**SrSnO3 (Imma): band gap controlled by pressure**

This entry determines the pressure at which the band gap of SrSnO3 (Imma) reaches 1.82 eV, within 0.03 eV, using WC calculations in SIESTA 5.4.2. The data cover the settings 0, 2.5, 5, 7.5 and 10 GPa and no others.

The search begins at 0 GPa, with a result of 1.57 eV. Too low a value at the very first setting, which lies at one end of the range, leaves settings on one side only. Of these, 2.5 GPa is tried next and gives 1.71 eV. Drawing a straight line through the two latest results puts the target near 4.5 GPa. At 5 GPa, the nearest setting, the result is 1.84 eV. The search is complete after three runs, since the result lies within the tolerance.